**CdHgS2 (R3m): setting the volume per atom by strain along [11-20] under uniaxial stress**

The question is which strain along [11-20] under uniaxial stress brings the volume per atom of CdHgS2 (R3m) to 25.098 Å³, within 0.008 Å³. Calculations with Stillinger-Weber in LAMMPS 22 Jul 2025 answer it. Runs are possible only at -0.5, 0, +0.5 and +1 %.

Starting at 0 % yields 24.984 Å³. So far the result is too low. Since stretching a crystal usually gives it more volume, the next setting is +1 %. It gave 25.098 Å³. The value falls inside the tolerance. The search took two runs in all.